Aim: find the pressure at which Zn3AlPt3Sn (Amm2) has a lattice parameter c of 8.04 Å, within 0.01 Å, using MACE-MPA-0 in MACE. Runs are possible only at 0, 3, 6 and 12 GPa.

At 0 GPa, the first run gives 8.17 Å.

Pressure usually shortens the lattice parameters. With the current value too high, the next setting is 6 GPa, which yields 8.04 Å. The result is within tolerance, which ends the search after two runs.